Searching over biaxial strain in the (110) plane for a target mean nearest-neighbour distance in SrLaGaO4 (I4mm)

At which biaxial strain in the (110) plane does the mean nearest-neighbour distance of SrLaGaO4 (I4mm) come to 2.115 Å, within 0.001 Å? I answered this with PBEsol calculations in VASP. Runs can be done at 0, +0.5, +1 and +1.5 % and at no other setting.

The search began at +1.5 %, with a result of 2.124 Å. The value so far is too high. Since stretching a crystal usually moves its atoms apart, I moved to +1 %, which gave 2.117 Å. The direction was right, but the step was too short, so the next run was at 0 %. It gave 2.104 Å. The runs at 0 % and +1 % bracket the target. I tried +0.5 %, in between, and got 2.110 Å. This search ended without a match. +0.5 % and +1 % are next to each other among the available settings, and their results enclose 2.115 Å, yet both fall outside the tolerance. I record +1 % as the closest, with 2.117 Å. Interpolating linearly between them puts the target at about +0.86 %.

Here is the complete list of runs, in the sequence in which I made them:

| strain (%) | mean nearest-neighbour distance (Å) |
|---|---|
| 1.5 | 2.124 |
| 1 | 2.117 |
| 0 | 2.104 |
| 0.5 | 2.110 |